### Finding the biaxial strain in the (001) plane for a target density in Mg3BN3 (P4/mmm)

This search concerns Mg3BN3 (P4/mmm) and its density. The target is 2.94 g/cm³, with a tolerance of 0.01 g/cm³. The setting to vary is the biaxial strain in the (001) plane, and the runs use LDA in Quantum ESPRESSO 7.5. The only settings that can be computed are -2, -1, 0, +1 and +2 %.

The search starts at +2 %. The result is 2.80 g/cm³. The current value is too low. From physics, stretching a crystal usually lowers its density. The search therefore moves to +1 %. This run gives 2.85 g/cm³.

By a linear estimate, the target lies at about -0.8 %. We take the nearest available setting, -1 %. The result is 2.94 g/cm³. The result lies within the tolerance. The search took three runs in total.